The task is to find, among 12 crystals of space group P4/nmm, a crystal whose longitudinal speed of sound is 5.102 km/s within 0.100 km/s. Each candidate is computed in turn with PET-OMAD-S in UPET 0.3.1.

From earlier calculations we already have the volume per atom for every candidate:

```
candidate  volume per atom (Å³)
NaCdSb                     27.0
BaClF                      22.7
CaClF                      16.7
VWN                        10.9
TaRuN                      11.8
BaICl                      34.3
TaSiGe                     15.8
NaAlSi                     20.5
KLiS                       21.0
LaAuSb2                    25.3
CsLiTe                     33.8
SrClF                      19.2
```

Here we rely on earlier results for crystals of space group P4/nmm, in which a larger volume per atom mostly goes together with a lower longitudinal speed of sound.

Starting with NaAlSi, the calculation gives a longitudinal speed of sound of 5.654 km/s. To bring the value down, BaClF is calculated (volume per atom 22.7 Å³, larger): 3.867 km/s. A straight line through the last two results puts the target at a volume per atom of about 21.2 Å³. Of the remaining candidates, KLiS (21.0 Å³) comes nearest and gives 5.079 km/s. This is the crystal we were looking for, so the search ends.